# Tuning the band gap of GaTe (single layer) by strain along the line at right angles to a shortest lattice vector under uniaxial stress

The question here is the strain along the line at right angles to a shortest lattice vector under uniaxial stress at which the band gap of GaTe (single layer) comes to 1.46 eV, within 0.02 eV. It is answered by calculations with r2SCAN in GPAW. Calculations can be done at 0, +1.5, +3 and +6 % and at no other setting.

The first run, at +3 %, gives 1.63 eV.

With the value too high and the direction unknown after one run, the next run is at +6 %. It yields 1.45 eV.

This is within the tolerance, and the search ends.